This study searches among 8 films that contain antimony for one with an ionisation energy of 5.107 eV, to within 0.030 eV, calculating candidates one by one with PBE in the unnamed plane-wave code. The table below gives the mean nearest-neighbour distance of each candidate, taken from earlier calculations.

```
candidate           crystal structure    film  mean nearest-neighbour distance (Å)
AlGaInBSb4(010)                    Cm  10.7 Å                                 2.50
Ga6Sb2AsP3(100)                    C2   6.1 Å                                 2.43
Al3InSb2P2(010)                    Cm  10.6 Å                                 2.47
Ga3InSb2As2(11-20)               P3m1   4.3 Å                                 2.51
CdSb(001)                        Pbca   8.7 Å                                 2.83
Ge2Sb2Te5(010)                     Cm   6.1 Å                                 2.77
Ga6Sb3AsP2(10-10)                P31m   6.2 Å                                 2.45
Ga2BiSb(11-20)                    R3m  11.2 Å                                 2.71
```

In earlier results for films that contain antimony, candidates with a larger mean nearest-neighbour distance have mostly had a lower ionisation energy. This is used here to narrow the choice.

For Ga6Sb3AsP2(10-10), the first candidate, the result is 5.030 eV.

The result lies below the target, so the next choice is Ga6Sb2AsP3(100), with a smaller mean nearest-neighbour distance of 2.43 Å. This gives 5.111 eV.

This is the crystal the search was looking for, so no further candidates need to be checked.